Among 11 crystals of space group P-3m1 that contain nitrogen, one with a lattice parameter a of 3.1708 Å, within 0.0200 Å, was to be found. Candidates were calculated one at a time with LDA in CP2K 2026.2. Below, each candidate is given with its mean atomic mass, which was known in advance.

```
candidate  mean atomic mass (u)
ScBN2                      20.9
YSc5N6                     33.1
Zr2CN                      52.1
B2PN                       16.7
FeBN2                      23.7
YGa5N6                     43.5
Al2PN                      24.7
Ga2PN                      46.1
In2PN                      68.7
Sc2BN3                     23.8
Sc2InN3                    41.1
```

In the search, use was made of earlier results for crystals of space group P-3m1 that contain nitrogen, which show that a larger lattice parameter a is mostly found together with a higher mean atomic mass.

For Al2PN, the first candidate, the lattice parameter a came out as 2.9473 Å. Too low a result was obtained, and the next candidate, YGa5N6, was picked for its higher mean atomic mass of 43.5 u. Its result is 3.0663 Å. To bring the result up, Ga2PN was taken next, as its mean atomic mass of 46.1 u is higher. It gave 3.0760 Å. Too low, so the search moved to a higher mean atomic mass, choosing Zr2CN at 52.1 u. It gave 3.1851 Å. With this value the target of 3.1708 Å is reached within the tolerance, and this crystal was taken as the answer after four runs.